### Locating the biaxial strain in the (0001) plane that yields a desired mean nearest-neighbour distance for ZnS (P6_3mc)

At which biaxial strain in the (0001) plane does the mean nearest-neighbour distance of ZnS (P6_3mc) reach 2.3031 Å, within 0.0010 Å? We answer this with PBEsol calculations in VASP 6.6.1. No setting other than -2.25, -1.5, -0.75 and 0 % can be sampled.

The first run, at 0 %, gives 2.3197 Å. The value obtained so far is too high. It is known that stretching a crystal usually moves its atoms apart, so the search moves to -0.75 % and obtains 2.3112 Å. The last two results, joined by a straight line, meet the target at roughly -1.46 %. At -1.5 %, the nearest setting, the calculation yields 2.3025 Å. No further adjustment is required, as this result meets the tolerance.

The complete sequence of runs is given in the table below.

<table>
<tr><th>strain (%)</th><th>mean nearest-neighbour distance (Å)</th></tr>
<tr><td>0</td><td>2.3197</td></tr>
<tr><td>-0.75</td><td>2.3112</td></tr>
<tr><td>-1.5</td><td>2.3025</td></tr>
</table>